Using PBE in VASP, we calculate the electron affinity of candidates from a set of 12 films that contain tin, one at a time, until one lies within 0.1 eV of 5.3 eV.

For each candidate, the mean nearest-neighbour distance is known from previous calculations:

```
candidate         crystal structure    film  mean nearest-neighbour distance (Å)
TiSnSe4(110)                   Imma  10.6 Å                               2.5392
SrSnSe2(11-20)                 R-3m   4.4 Å                               2.7907
SnPbSe2(100)                 P4/nmm   6.5 Å                               2.7379
Ba2SnO4(001)                 I4/mmm   6.7 Å                               2.3127
Sr2TiSnO6(100)                 I4/m  11.3 Å                               2.0615
SnPbTeSe(11-20)                 R3m   8.9 Å                               2.8713
Si2SnC3(100)                   Imm2   6.5 Å                               1.8742
SnSiO4(100)                    P2_1   4.6 Å                               1.6980
SrSnO3(001)                    Pnma  11.6 Å                               2.1464
Si5SnC6(10-10)                 P31m   4.8 Å                               1.8291
Ge2Sn2Te3Se(010)                 Cm   4.3 Å                               2.7675
Zn2SnO4(010)                   Pbam  14.6 Å                               1.9669
```

Earlier results for films that contain tin show that those with a larger mean nearest-neighbour distance mostly have a smaller electron affinity. We use this to guide the choice.

The search begins with Zn2SnO4(010). Its electron affinity is 5.0 eV. Too low. We pick Si2SnC3(100), whose mean nearest-neighbour distance is smaller at 1.8742 Å, and obtain 4.7 eV. The result for Si2SnC3(100) breaks the rule of thumb, a reminder that the mean nearest-neighbour distance is not the only factor. The search continues. To bring the result up, we choose SnSiO4(100), whose mean nearest-neighbour distance of 1.6980 Å is smaller. Its result is 5.3 eV. This is the crystal we were looking for, so the search stops here.